Among 14 crystals of three elements, a crystal with a maximum zone-centre phonon frequency without LO shift of 543 cm⁻¹, within 20 cm⁻¹, was sought. The maximum zone-centre phonon frequency without LO shift was calculated for one candidate at a time with SevenNet-l3i5 in SevenNet. The candidates and their volumes per atom, as obtained in earlier calculations, are as follows.

```
candidate	volume per atom (Å³)
Mg4AsCl5 (P-62m)	25.62
TaReAs3 (Cm)	18.00
Zn3CdO4 (Amm2)	14.12
Al5CuPt (Cm)	15.29
TaCo6W (P-6m2)	11.83
ScBN2 (P3m1)	10.10
VGaGe (Fdd2)	14.72
TaVN2 (P-6m2)	9.99
InBiF4 (Cmmm)	21.74
ThNiSn (half-Heusler)	23.64
Cr3Fe3Sn2 (Amm2)	13.73
TaMo2N3 (P-3m1)	10.69
MnCdS2 (Pmn2_1)	24.15
ZrTi3Si4 (Pmmm)	15.66
```

Among crystals of three elements, a larger volume per atom has mostly gone with a lower maximum zone-centre phonon frequency without LO shift in earlier results, and the selection was made accordingly.

The calculation for InBiF4, taken first, yields 420 cm⁻¹. Since the value falls short of the target, TaReAs3 was taken next because of its smaller volume per atom of 18.00 Å³. The result is 275 cm⁻¹. TaReAs3 moved the result away from the target. The volume per atom thus does not fully govern the outcome, and the search was continued. To raise the result, a candidate with a smaller volume per atom was selected: TaMo2N3, with 10.69 Å³. It gives 541 cm⁻¹. This crystal is the one sought, and the search ends after three runs.